At what shear strain between [001] and [100] does the mean nearest-neighbour distance of Si7GeSn2 (Imm2) reach 2.385 Å, to within 0.001 Å? This is answered with a series of LDA calculations in CP2K. The workflow supports runs at the following settings only: 0, +1.5, +3 and +4.5 %.

At 0 %, the initial run yields 2.400 Å. The first run used a setting at the end of the available range, and its result was too high. Only settings on one side therefore remain, and the next to try is +3 %, which gives 2.390 Å. A linear estimate from the last two results puts the target at roughly +4.5 %, so the next run is at +4.5 %. It gives 2.385 Å. This lies within the tolerance, so the search ends.